Calculations with vdW-DF-C09 in SIESTA 5.4.2 were run one candidate at a time to find which of 9 crystals of two elements gives a net spin moment per atom of 0.565 μB within 0.060 μB. All calculations used structures previously relaxed at the PBE level. The table below records the density of states near the Fermi level of each candidate, as obtained in earlier calculations.

| candidate | structure | DOS within 0.2 eV of the Fermi level (states/eV per atom) |
|---|---|---|
| CoPt | R-3m | 1.13 |
| FeNi | R-3m | 0.91 |
| FeNi5 | P-3m1 | 1.40 |
| CoRu7 | Pmmm | 1.22 |
| Ni5Pd3 | I4/mmm | 1.72 |
| Co6Pd | C2/m | 1.14 |
| Ti3Ag | Cu3Au type | 1.84 |
| FePt | P4/mmm | 0.68 |
| FeNi | WC type | 0.88 |

Previous results for crystals of two elements had shown that a higher density of states near the Fermi level was mostly accompanied by a smaller net spin moment per atom, and the next pick was based on this.

The initial candidate, Ti3Ag, yielded a net spin moment per atom of 0.000 μB. Since the value fell short of the target, FeNi5 was chosen for its lower density of states near the Fermi level of 1.40 states/eV per atom. The result was 0.952 μB. Since the value exceeded the target, Ni5Pd3 was chosen for its higher density of states near the Fermi level of 1.72 states/eV per atom. The result was 0.570 μB. This crystal matched the requirement, and the search ended after three runs.